### Control of band gap in GeBi4Te7 (P-3m1) by biaxial strain in the (0001) plane

The task is to determine the biaxial strain in the (0001) plane at which the band gap of GeBi4Te7 (P-3m1) reaches 0.84 eV, within 0.01 eV. This is addressed by calculations with GLLB-SC in GPAW. The crystal structures used here had previously been relaxed with rev-vdW-DF2. Calculations are available only at the following settings: -1, -0.5, 0, +0.5 and +1 %.

The first run, at 0 %, gives 0.80 eV. This is below the target. As a single run does not show in which direction to move, a second run is made at +0.5 %. It gives 0.75 eV.

From a straight line through the previous two points, the target should be reached at roughly -0.40 %. The next run, at -0.5 %, gives 0.84 eV. This meets the tolerance, and the search is complete after three runs.

The table below lists each run described above, in the order performed.

| strain (%) | band gap (eV) |
|---|---|
| 0 | 0.80 |
| 0.5 | 0.75 |
| -0.5 | 0.84 |